Goal: a net spin moment per atom of 1.24 μB for MnFe2Co4Ni5 (Pmmm), within 0.01 μB, by choice of pressure. The runs are done with PBE in FLEUR MaX-R8.1. The crystal structures were relaxed with PBEsol before these calculations. Only the settings 0, 4, 8 and 12 GPa are available for runs.

Starting at 0 GPa gives 1.36 μB.

The first result, taken at an end of the range, was too high. This leaves only one direction open. Running with 8 GPa gives 1.27 μB.

Fitting a straight line to the last two results puts the target near 10.7 GPa. The run at 12 GPa, the nearest setting, gives 1.24 μB.

This meets the target of 1.24 μB within the tolerance, and the search stops.